At which biaxial strain in the (001) plane does the mean nearest-neighbour distance of SrScSi2Sn2 (Amm2) reach 2.871 Å, within 0.001 Å? We answer this with PBEsol calculations in GPAW. The available runs cover -1.5, -1, -0.5 and 0 % and no other settings.

The first run, at 0 %, gives 2.877 Å.

The current result is too high, and stretching a crystal usually moves its atoms apart. The next run therefore uses −1 % and yields 2.865 Å.

A linear estimate from the last two runs puts the target near −0.50 %. We run at −0.5 %, the closest available setting, and obtain 2.871 Å.

This value falls within the tolerance, and the search concludes.